**Crystals that contain arsenic: looking for a given electronic permittivity**

Using PBEsol in Quantum ESPRESSO 7.5, we calculate the electronic permittivity of candidates from a set of 8 crystals that contain arsenic, one at a time, until one lies within 0.20 of 2.16. For each candidate, the band gap is known from previous calculations:

```
candidate,structure,band gap (eV)
Al4AsP3,P-4m2,1.253
ScAlAs2,P3m1,1.456
RbAsF6,R-3,4.952
Ca2AsCl,P3m1,1.684
Al5AsP4,I-4,1.413
NaLi2As,Heusler,1.059
Al3As2P,P3m1,1.253
B3SbAs2,P3m1,0.625
```

Within crystals that contain arsenic, earlier results link the two properties. Crystals with a larger band gap mostly have a lower electronic permittivity, and we pick the next candidate with this in mind.

First we calculate Al4AsP3 and get 8.66.

Since the result is too high, the next candidate should have a larger band gap. We take RbAsF6 (4.952 eV) and get 2.03.

This is the one we were looking for, found after two runs.